**Finding the pressure that gives LiCl (wurtzite) a set density**

Find, with PET-MAD-S 1.6 in UPET, the pressure that gives LiCl (wurtzite) a density of 1.95 g/cm³ within 0.01 g/cm³. The search is restricted to the settings 0, 1, 2, 3 and 4 GPa.

The first run, at 0 GPa, gives 1.72 g/cm³. Value too low. Since pressure raises the density, next: 1 GPa, giving 1.78 g/cm³.

A linear estimate puts the target at about 3.8 GPa, so 4 GPa is next and gives 1.94 g/cm³. This is within the tolerance of the target, so the search ends.